For BAs (zinc blende), the question is what biaxial strain in the plane normal to [001] gives a band gap of 1.25 eV, within 0.02 eV. Runs at different settings were calculated in the unnamed code with r2SCAN. It should be kept in mind that runs are possible only at -3, -2.5, -2, -1.5, -1, -0.5 and 0 %.

The first run, at 0 %, gives 1.38 eV. Since the first result was too high and it came from the setting at the very end of the range, the search had to move in the only direction left. This led to −1.5 %, which gave 1.17 eV. The last two results suggest, using a straight line, that the target lies at about −0.93 %. The run at −1 %, the nearest available setting, gives 1.25 eV. This meets the target of 1.25 eV within the tolerance, and the search ends.